### Matching a target Young's modulus within crystals of space group P4/mmm

Goal: among 8 crystals of space group P4/mmm, one with a Young's modulus of 64.8 GPa, within 7.0 GPa. Candidates run one by one with r2SCAN+rVV10 in VASP 6.6.1. From earlier calculations, the candidates have the following mean nearest-neighbour distances.

| candidate | mean nearest-neighbour distance (Å) |
|---|---|
| MgSnTe2 | 3.07 |
| BaGaO2F | 2.15 |
| HgCdTe2 | 3.03 |
| MgSnSe2 | 2.88 |
| YScN2 | 2.35 |
| HgPbTe2 | 3.14 |
| BaPbBi2 | 3.59 |
| BaScO2F | 2.25 |

Earlier results for crystals of space group P4/mmm show that those with a larger mean nearest-neighbour distance mostly have a lower Young's modulus. This guides the choice.

Run 1 is MgSnSe2, with Young's modulus at 88.1 GPa. To bring the result down, HgCdTe2 was tried, having a larger mean nearest-neighbour distance of 3.03 Å. It gives 61.0 GPa. This crystal lies within tolerance of the target, and the search is complete.